Among 15 crystals that contain lanthanum, we search for one with a minimum direct gap of 2.85 eV within 0.20 eV, calculating each candidate separately with r2SCAN+rVV10 in VASP 6.6.1. For each candidate, the volume per atom was already available from earlier calculations:

```
candidate	volume per atom (Å³)
LaHS (P4/nmm)	18.006
LaLuO3 (P6_3/mmc)	16.058
CsKLaAgCl6 (F-43m)	31.811
LaYO3 (P3m1)	14.853
La2GeBr2 (R-3m)	33.469
LaSc3N4 (P-43m)	16.089
LaAlO3 (R-3c)	10.804
LaNbPb2O6 (Pmm2)	17.035
BaLaAlO4 (I4mm)	13.441
LaLuAl2O6 (Imm2)	10.384
LaScO3 (P3m1)	13.743
LaPbPI2 (P-6m2)	45.946
LaOF (half-Heusler)	15.604
LaN (rock salt)	18.492
LaAlO3 (Imma)	10.799
```

For crystals that contain lanthanum, earlier results show that a larger volume per atom mostly goes with a smaller minimum direct gap, and the choice of candidates followed this trend. For the first candidate, LaLuO3, the result is 3.64 eV. This is too high, so a crystal with a larger volume per atom is next: LaN, whose volume per atom is 18.492 Å³. It gives 0.16 eV. From a straight line through the last two results, the target should lie at a volume per atom of about 16.611 Å³. LaNbPb2O6, at 17.035 Å³, is the nearest of those left and gives 2.29 eV. Too low, so a crystal with a smaller volume per atom is tried: LaSc3N4, at 16.089 Å³, which gives 2.43 eV. From the results so far and the rule that guided the search, the wanted crystal should have a volume per atom between 16.058 Å³ and 16.089 Å³. None of the untried candidates lies in this range. The closest result was that of LaSc3N4, with 2.43 eV.